# Screening sheets that contain tellurium by electron affinity

Among 8 sheets that contain tellurium, one with an electron affinity of 3.94 eV within 0.03 eV is the goal. We compute the electron affinity candidate by candidate with PBE+D3 in CP2K. The structures we use had previously been relaxed with a different method, PBE+D3(BJ).

Earlier calculations supply the band gap for all candidates, and the table below lists them.

| candidate | form | band gap (eV) |
|---|---|---|
| Bi4Te5Se | single layer | 0.9 |
| GaTe | 4 layers | 0.3 |
| Bi2Te3 | 2 layers | 0.6 |
| Ga2TeSe | 2 layers | 1.0 |
| InTe | turned 180°, Te over Te | 1.2 |
| BiSb3Te6 | single layer | 0.8 |
| Bi2Sb4Te3Se6 | 2 layers | 0.5 |
| In2Sb2Te3Se3 | 2 layers | 0.4 |

The choice follows a trend from earlier results for sheets that contain tellurium: those with a larger band gap mostly have a smaller electron affinity.

1. The first candidate is GaTe, and its electron affinity is 4.24 eV.
2. The value lies above the target, and Bi2Te3, with a larger band gap of 0.6 eV, comes next. The calculation yields 4.31 eV.
3. Contrary to the rule of thumb, Bi2Te3 takes the result further from the target. The band gap evidently does not decide everything, and we continue. To bring the result down, the next candidate is Bi4Te5Se, whose band gap of 0.9 eV is larger. It gives 4.31 eV.
4. To bring the result down, the next candidate is InTe, whose band gap of 1.2 eV is larger. It gives 3.95 eV.

This crystal fits the target of 3.94 eV, and the search concludes after four runs in total.